The question here is which biaxial strain in the (001) plane gives Hf4CN2 (Cmme) a strain normal to the plane of 1.264 %, within 0.100 %, and we settled it with PBEsol calculations in VASP. Calculations are available only at -1.6, -0.8, +0.8 and +1.6 %, so the answer is limited to these settings.

Starting at +0.8 %, we obtain −0.661 %. So far the result is too low. Because a crystal that is stretched in a plane usually gets thinner across it, the search continued with −1.6 % and obtained 1.312 %. That is close enough to the target, 1.264 %, and the search stops here after two runs.